Screening crystals of space group P3m1 that contain tellurium by density

Goal: find, among 13 crystals of space group P3m1 that contain tellurium, a crystal whose density is within 0.100 g/cm³ of 4.975 g/cm³. The density of each candidate is calculated separately with r2SCAN in VASP 6.6.1.

The mean atomic mass of each candidate, known beforehand, is listed here.

| candidate | mean atomic mass (u) |
|---|---|
| CdSnPbTe3 | 136.9 |
| LaAgTeO | 97.6 |
| CdHg2Te2Se | 141.3 |
| Zn5HgTe3S3 | 83.9 |
| Zn2CdHg3Te6 | 134.2 |
| MgCd3TeSe3 | 90.8 |
| Cd3SnTeSe3 | 102.6 |
| MgSnTeSe | 87.4 |
| Mg3Zn3Te5Se | 82.2 |
| MgZn2Te3 | 89.6 |
| ZnCdTeSe | 96.1 |
| Mg2TeS | 52.1 |
| LiYTeO | 59.9 |

Within crystals of space group P3m1 that contain tellurium, earlier results link a higher mean atomic mass to a higher density in most cases. Candidates are chosen with this in mind.

The search begins with CdHg2Te2Se, which gives 7.006 g/cm³. Too high. Next is ZnCdTeSe, whose mean atomic mass is lower at 96.1 u. Result: 5.550 g/cm³. A linear estimate from the last two results points to a mean atomic mass near 78.2 u. The closest remaining candidate is Mg3Zn3Te5Se, at 82.2 u, with 4.542 g/cm³. Linear estimate from the last two results: a mean atomic mass of about 88.2 u. Nearest remaining candidate: MgSnTeSe (87.4 u). Result: 4.290 g/cm³. Against expectation, MgSnTeSe moves the result away from the target. The mean atomic mass is therefore not the only factor, and further candidates follow. To bring the value up, MgCd3TeSe3 is chosen for its higher mean atomic mass of 90.8 u. It yields 5.031 g/cm³. This crystal meets the target of 4.975 g/cm³, and the search stops here.